We searched for the share of Te replaced by Se that brought the mean nearest-neighbour distance of GeTe (R-3m) to 2.6623 Å, to within 0.0090 Å, using rVV10 calculations in the unnamed code. Only a fixed set of settings was available for the simulations: 0, 25, 50, 75 and 100 %.

Starting at 75 %, the calculation returned 2.6356 Å.
The first value was too low. Without knowing which way to move, we ran a second calculation at 25 %, which gave 2.7129 Å.
The last two runs, joined by a straight line, pointed to roughly 58 %. At 50 %, the closest setting on offer, the result was 2.6593 Å.
With that, the target of 2.6623 Å was met, and the search stopped.